Using PET-OMAD-S in UPET 0.3.1, we determine at which pressure the lattice parameter a of Cu3Pt (Cu3Au type) comes to 3.610 Å, within 0.004 Å. Keep in mind that runs exist only for 0, 3, 6, 9 and 12 GPa, so the answer must be one of these settings.

At 0 GPa, the starting point, the result is 3.666 Å.

The value so far is too high. Since pressure usually shortens the lattice parameters, the next setting to try is 3 GPa, which gives 3.647 Å.

A straight line through the last two runs reaches the target at about 8.8 GPa. The nearest available setting is 9 GPa, which gives 3.610 Å.

This is within the tolerance, so the search ends here.

The following table gathers the runs from the text above, kept in the order in which they were done.

```json
[
  {"pressure (GPa)": 0, "a (Å)": 3.666},
  {"pressure (GPa)": 3, "a (Å)": 3.647},
  {"pressure (GPa)": 9, "a (Å)": 3.610}
]
```